Goal for ScTi3C4 (Cmmm): find the biaxial strain in the (010) plane that gives a volume per atom of 10.261 Å³, to within 0.050 Å³. Runs are done in UPET at the PET-MAD-S 1.6 level. Calculations are limited to -3, -1.5, 0, +1.5 and +3 %.

Beginning with 0 %, the value comes out at 10.767 Å³. Current value too high. As stretching a crystal usually gives it more volume, -1.5 % is the setting to try now. It gives 10.522 Å³. Straight-line estimate: -3.1 %. The run at -3 %, nearest to it, yields 10.281 Å³. Close enough to 10.261 Å³. Stopped after three runs.